**Crystals of space group C2/m: screening by effective electron mass**

For 11 crystals of space group C2/m, the effective electron mass is not yet known. The crystal that reaches 0.25 mₑ, within 0.01 mₑ, is located by calculating the candidates successively with PBEsol in the unnamed code. Earlier calculations provide the band gap for every candidate. These values are given in the following table.

| candidate | band gap (eV) |
|---|---|
| ScInN2 | 1.44 |
| Ca2TaN3 | 0.79 |
| Sc4GaN5 | 0.34 |
| Lu2Pb2O7 | 1.06 |
| Y2Sc2InN5 | 0.70 |
| Ba3MoO6 | 1.97 |
| Sc3AlGa2N6 | 0.31 |
| Sc2Ga2InN5 | 1.90 |
| YSc2In2N5 | 1.36 |
| Cs2LiGaH4F2 | 2.33 |
| Y3Sc2GaN6 | 0.38 |

The choice follows a trend seen in earlier results for crystals of space group C2/m, in which a larger band gap mostly goes with a larger effective electron mass. The first candidate is YSc2In2N5, for which the effective electron mass comes out as 0.48 mₑ. A smaller band gap is called for, as the last value was too high. For Y3Sc2GaN6, with a band gap of 0.38 eV, the calculation gives 0.25 mₑ. Its value lies within the tolerance, and this crystal is accordingly the one that was sought. The search required two runs.